We search for the strain along [11-20] under uniaxial stress that brings the band gap of GaP (wurtzite) to 1.19 eV within 0.01 eV, using PBE in GPAW. We can run calculations only at 0, +0.8, +1.6 and +2.4 %.

We start at 0 % and obtain 1.27 eV. The search opens at the extreme end of the range, and the result there is too high. That leaves settings on one side only. We run +0.8 % next and obtain 1.19 eV. That result meets the tolerance, and the search ends after two runs.